We seek the pressure that brings the volume per atom of InP (zinc blende) to 23.204 Å³, within 0.100 Å³, using Vashishta calculations in LAMMPS. Restriction: the setting is limited to 0, 2, 4 and 8 GPa.

Starting at 2 GPa: 24.621 Å³.

The value is too high. Given that pressure lowers the volume per atom, the appropriate next setting is 4 GPa. The run with 4 GPa gives 24.077 Å³.

The linear estimate is about 7.2 GPa, and the nearest setting available is 8 GPa. It gives 23.182 Å³.

This is close enough to the target, and the search ends here after three runs.